In this section I try to find which of 9 sheets that contain phosphorus has an energy above the bulk of 0.38 J/m² to within 0.03 J/m², calculating the energy above the bulk of one candidate after another with PBE+D3(BJ) in the unnamed code.

From earlier calculations, the mean nearest-neighbour distance is available for every candidate, as shown in the following table.

<table>
<tr><th>candidate</th><th>form</th><th>mean nearest-neighbour distance (Å)</th></tr>
<tr><td>As4P3I3</td><td>2 layers</td><td>2.4605</td></tr>
<tr><td>VBiP2Br2</td><td>2 layers</td><td>2.4865</td></tr>
<tr><td>AsPS3</td><td>single layer</td><td>2.1696</td></tr>
<tr><td>MgTiP2S6</td><td>single layer</td><td>2.1600</td></tr>
<tr><td>MoPBr</td><td>4 layers</td><td>2.4902</td></tr>
<tr><td>NiPS3</td><td>single layer</td><td>2.1286</td></tr>
<tr><td>TiPS3</td><td>2 layers</td><td>2.1479</td></tr>
<tr><td>SiGe5AsP5</td><td>single layer</td><td>2.3403</td></tr>
<tr><td>MoPI</td><td>single layer</td><td>2.5549</td></tr>
</table>

Among sheets that contain phosphorus, previous results suggest that when the mean nearest-neighbour distance is larger, the energy above the bulk is mostly higher too, so this relation was used to select candidates.

I started with MoPBr, and its energy above the bulk comes out as 1.14 J/m². Because the last result is too high, NiPS3 was taken next, as its mean nearest-neighbour distance of 2.1286 Å is smaller, and the calculation gives 0.37 J/m². Since this result lies within the tolerance, this crystal is the one being looked for, and the search was complete after two runs.